### Candidate selection for a required ionisation energy among films with (0001) faces that contain nitrogen

The task is to find which of 10 films with (0001) faces that contain nitrogen has an ionisation energy of 5.938 eV, to within 0.100 eV. The ionisation energy is calculated for one candidate at a time with r2SCAN in VASP 6.6.1. Relaxed structures from PBEsol served as the starting point for these calculations.

The table below lists the band gap of every candidate, as obtained in earlier calculations.

```
candidate,crystal structure,film,band gap (eV)
Si3N4(0001),P6_3/m,7.3 Å,2.363
Ba3GaN3(0001),–,"8 Å, Ga at the surface",0.873
Ba9Al2GaN9(0001),–,"8 Å, Al at the surface",0.906
Si15Sb2N18(0001),–,"7 Å, Sb at the surface",1.772
Ge3N4(0001),P6_3/m,6.2 Å,1.509
Ge15P2N18(0001),–,"8 Å, P at the surface",1.330
Ge15As2N18(0001),–,"8 Å, As at the surface",1.241
Ge15Sb2N18(0001),–,"8 Å, Sb at the surface",0.868
Ba9GaIn2N9(0001),–,"8 Å, In at the surface",0.907
Ba9Sc2GaN9(0001),–,"8 Å, Sc at the surface",0.601
```

For films with (0001) faces that contain nitrogen, previous results indicate that the ionisation energy is mostly higher where the band gap is larger. The choice of the next candidate follows this trend.

The first calculation, for Ba9Sc2GaN9(0001), yields 2.406 eV. The value falls short of the target. We therefore moved to Si15Sb2N18(0001), whose band gap is larger at 1.772 eV, and obtained 5.436 eV. Next comes Si3N4(0001), chosen for its larger band gap of 2.363 eV because the last result was too low, and it yields 6.007 eV. That matches the target of 5.938 eV, so this is the crystal being looked for.